We seek, among 14 crystals that contain sulfur, a crystal whose minimum direct gap is 1.76 eV, to within 0.08 eV. Candidates are calculated one after another with r2SCAN in VASP. Before these calculations, the structures were relaxed with PBE+D3(BJ).

The following table gives the known mean atomic mass of each candidate.

```
candidate,structure,mean atomic mass (u)
Ga4TeSe2S,P3m1,75
HfSn4Se2S8,P3m1,71
WMo3S8,P-6m2,61
Mo4Se3S5,P3m1,65
WMoSe2S2,P3m1,84
GeS2,I-42d,46
Sb2S3,C2/m,68
ZrHfSe2S2,Cm,82
WTeS,P6_3mc,114
Al2S3,P-3m1,30
Al2SeS,R3m,41
WMo2SeS5,P3m1,68
W3MoS8,Pmm2,75
MoSeS,R3m,69
```

Among crystals that contain sulfur, a higher mean atomic mass has in earlier results mostly gone together with a smaller minimum direct gap. The search draws on this tendency.

The search starts with WMo2SeS5. The result is 1.58 eV.

Since the value is too low, the next candidate should have a lower mean atomic mass. For WMo3S8 (61 u), the result is 1.70 eV.

The result falls within the tolerance around the target. This crystal is therefore the one looked for, found after two runs.